### Search among crystals that contain tin for a target bulk modulus

Task: find which of 8 crystals that contain tin has a bulk modulus of 12 GPa, within 2 GPa. The bulk modulus is calculated for one candidate at a time with PET-OMat-S+D3(BJ) in UPET 0.3.1.

Table of formation energies for all candidates, taken from earlier calculations:

```
candidate   structure  formation energy (eV/atom)
GeSn3Se6S2      P-3m1                      -0.351
Hf2SnSe3S3         Cm                      -1.121
HfSnCl8            P2                      -1.679
Cd2GeSnP4        Aem2                      -0.048
Cs6ZnSnSe6         Cm                      -1.039
Cd2Sn2AsP3         C2                      -0.067
ZrVSnS6          P3m1                      -0.987
GeSnBi4Te8         Cm                      -0.210
```

Among crystals that contain tin, a higher formation energy has mostly gone with a higher bulk modulus in earlier results, and the search uses this to choose the next candidate.

First candidate: Cd2GeSnP4. Calculated bulk modulus: 64 GPa.

Above target. The next candidate, HfSnCl8, has a lower formation energy of -1.679 eV/atom and returns 11 GPa.

The value agrees with 12 GPa within tolerance, which identifies this crystal as the one being searched for.